The search concerns 11 crystals that contain tantalum, and the goal is a density of states near the Fermi level of 0.12 states/eV per atom, within 0.03 states/eV per atom. With PBEsol in GPAW, the candidates are calculated one at a time.

As a starting point, the mean nearest-neighbour distance of each candidate is taken from earlier calculations and shown in the table.

```
candidate,mean nearest-neighbour distance (Å)
TiTaPtRu (Pmmm),2.7197
TaRh6W (P4/mmm),2.6960
TaVBe2B2 (P-6m2),2.0354
TaWN2 (P-6m2),2.1910
TaN (WC type),2.2177
Ta4Ge2SnC3 (P3m1),2.1698
Ba2TaFeO6 (P4/mmm),2.1387
TiTa2VC4 (C2/m),2.1499
TaVTe2 (R-3m),2.7563
TiTa2W3 (P2/m),2.7395
Ta2MoSi5Ge (Cm),2.6435
```

Previous results for crystals that contain tantalum indicate that a larger mean nearest-neighbour distance mostly comes with a higher density of states near the Fermi level. Candidates are chosen with this in mind.

Calculated first, Ta4Ge2SnC3 has a density of states near the Fermi level of 0.50 states/eV per atom. Above the target as it is, this result calls for a crystal with a smaller mean nearest-neighbour distance. The choice falls on TaVBe2B2, with 2.0354 Å, which gives 0.13 states/eV per atom. The crystal sought is therefore this one, found within the tolerance of the target after two runs.